The question considered here is which pressure brings the density of La2TiRuO6 (P4/mmm) to 7.09 g/cm³, to within 0.01 g/cm³. It is answered by calculations in SevenNet with SevenNet-l3i5. Runs were possible at 0, 2, 4, 6 and 8 GPa only, and the discussion below is confined to these settings.

The search begins at 0 GPa, where the result is 6.87 g/cm³. At 2 GPa, the calculation gives 6.95 g/cm³. This setting was selected because the preceding value was too low and because pressure raises the density. From the last two runs, a linear estimate gives about 5.5 GPa. Of the available settings, 6 GPa lies closest, and it yields 7.09 g/cm³. The result agrees with the target of 7.09 g/cm³ to within the tolerance, so no further runs are required.